Setting biaxial strain in its plane to reach a given mean nearest-neighbour distance in C (single layer)

At which biaxial strain in its plane does C (single layer) have a mean nearest-neighbour distance of 1.478 Å, within 0.003 Å? To be answered by PBE calculations in SIESTA 5.4.2. Runs are available only at 0, +1.2, +2.4 and +4.8 %.

Start at 0 %. Result: 1.441 Å. Because stretching a crystal usually moves its atoms apart, a value that is too low calls for a step toward +2.4 %. Run at +2.4 %: 1.476 Å. That meets the tolerance. No further runs needed.